This search looks for the pressure that brings the mean nearest-neighbour distance of Na3YBr6 (Fm-3m) to 2.825 Å within 0.010 Å. All runs use PET-MAD-S 1.6 in UPET 0.3.1. Only the settings 0, 2, 4 and 6 GPa were available for the runs.

Starting at 0 GPa, the calculation gives 3.003 Å.
It is known that pressure usually brings the atoms closer together. With the current value too high, this points to 2 GPa, and the result there is 2.920 Å.
Drawing a straight line through the last two results puts the target at about 4.3 GPa. Of the available settings, 4 GPa is nearest, and it gives 2.852 Å.
Further along in the same direction, the run at 6 GPa gives 2.802 Å.
Since the target of 2.825 Å falls between the results for 4 GPa and 6 GPa, and no setting lies between these two, no run can meet the tolerance. Setting 6 GPa gives the closest value, 2.802 Å. Interpolating linearly, the target would be reached at about 5.1 GPa.